To find the strain along [1-100] under uniaxial stress at which Ga3InTe4 (P3m1) has a uniaxial stress of -0.6 GPa (within 0.1 GPa), I ran MACE-MPA-0+D3(BJ) calculations in MACE. Runs are restricted to the following settings: -2, -1, +1 and +2 %.

I started at -2 %, which gives -1.1 GPa.
So far the value is too low. The next setting follows from the fact that more stretching needs more tensile stress, which points to +1 %. Its result is 0.5 GPa.
From the last two runs, a linear estimate lands at about -1.1 %. At -1 %, the closest setting available, the result is -0.6 GPa.
That result is within the tolerance of the target, which ends the search.